Here we have 10 crystals of space group R-3c that contain oxygen. We want one whose density is 3.31 g/cm³, give or take 0.20 g/cm³. The runs use MACE-MPA-0 in MACE, one candidate at a time. The mean atomic mass is already known for every candidate. The table lists it.

| candidate | mean atomic mass (u) |
|---|---|
| Y2O3 | 45.2 |
| Na2Ta4O11 | 55.6 |
| Sr3CdPtO6 | 60.6 |
| LaCrO3 | 47.8 |
| LiPO3 | 17.2 |
| MgOsO3 | 52.5 |
| BaMgC2O6 | 28.2 |
| Li2Ta4O11 | 53.7 |
| SrHfO3 | 62.8 |
| ScBO3 | 20.8 |

Earlier results for crystals of space group R-3c that contain oxygen show a pattern. Those with a higher mean atomic mass mostly have a higher density. We use this to choose the next candidate.

We start with SrHfO3. The result is 7.48 g/cm³. This lies above the target. So we move to a lower mean atomic mass. BaMgC2O6 has 28.2 u and gives 3.64 g/cm³. A linear estimate through the two most recent results gives a mean atomic mass of about 25.2 u. Of the candidates still available, ScBO3 lies nearest at 20.8 u, and its result is 3.34 g/cm³. This crystal meets the target of 3.31 g/cm³. The search ends after three runs.